Using VASP at the PBE level, we search for the biaxial strain in the (0001) plane at which the minimum direct gap of ZnCdSn2O6 (R3) equals 1.226 eV within 0.006 eV. The set of settings at which runs were possible comprises -1, -0.5, 0, +0.5 and +1 % and no others.

We begin at 0 %, which gives 1.172 eV. The value lies below the target. To establish the direction of change, a second run at +1 % is made, giving 1.089 eV.

The straight line through the preceding two runs meets the target at roughly -0.65 %. At the nearest available setting, -0.5 %, the result is 1.207 eV. The last step went in the right direction but not far enough, so the next run is made further on, at -1 %. It gives 1.238 eV. Results for the neighbouring settings -1 % and -0.5 % lie on either side of the target of 1.226 eV, and neither is within the tolerance. The best available setting is thus -1 %, which gives 1.238 eV. Interpolating linearly between the two results yields an estimate of about -0.81 %.